The aim is to find the strain along [0001] under uniaxial stress at which the volume per atom of AlSb (wurtzite) reaches 29.374 Å³, within 0.020 Å³. Calculations with RPBE+D3 in GPAW are used to answer this. At settings other than -2.25, -1.5, -0.75 and 0 %, no runs could be done.

At -2.25 %, the first calculation gives 29.228 Å³. Up to this point the value was too low. It is known that stretching a crystal usually gives it more volume, so the search moved to -1.5 % and obtained 29.362 Å³. This is within the tolerance, so the search ended after two runs.